At which biaxial strain in the (0001) plane would the density of TiTaC2 (R3m) come to 7.78 g/cm³, within 0.02 g/cm³? We answered this with PBE runs in CP2K. Only the settings -2, -1, 0, +1 and +2 % were accessible to the calculations.

The search began at 0 %, with a result of 7.71 g/cm³. The result so far was too low. It is known that stretching a crystal usually lowers its density, so -1 % was chosen next and gave 7.79 g/cm³.

It was within the tolerance, so the search stopped there. An interpolation between the runs placed exactly 7.78 g/cm³ at about -0.88 %.